Strain along [1-100] under uniaxial stress required for a given density of Sc5Al3N8 (R-3m)

At which strain along [1-100] under uniaxial stress does the density of Sc5Al3N8 (R-3m) come to 4.341 g/cm³, within 0.005 g/cm³? Calculations with SevenNet-l3i5+D3(BJ), performed in SevenNet, are used to answer this. Only the following settings can be evaluated: -4.5, -3, -1.5 and 0 %.

The starting point is −4.5 %. The result there is 4.407 g/cm³. The value so far is too high. Since stretching a crystal usually lowers its density, the next run uses −3 %, which gives 4.374 g/cm³. A straight line through the last two runs reaches the target at about −1.5 %. The nearest available setting is −1.5 %, which gives 4.343 g/cm³. The result agrees with the target of 4.341 g/cm³ within the tolerance, so no further runs are needed.